**Target minimum direct gap for Al2Ga2SiO8 (C2/m): search over biaxial strain in the (001) plane**

Calculations with PBE in VASP 6.6.1 are used to determine the biaxial strain in the (001) plane at which the minimum direct gap of Al2Ga2SiO8 (C2/m) equals 3.03 eV, within 0.02 eV. Calculations are available only at the following settings: -1.6, -0.8, 0, +0.8 and +1.6 %.

Starting at 0 %, the calculation returns 3.20 eV. The result exceeds the target. To establish the direction, a second run is made at +1.6 %. It gives 2.98 eV. The runs at 0 % and +1.6 % enclose the target, so the next run is placed at +0.8 %, yielding 3.09 eV. The target of 3.03 eV falls between the results for +0.8 % and +1.6 %, which are neighbouring settings. Both results miss it by more than the tolerance. The nearest is +1.6 %, which gives 2.98 eV. On a straight line between the two, the target corresponds to roughly +1.24 %.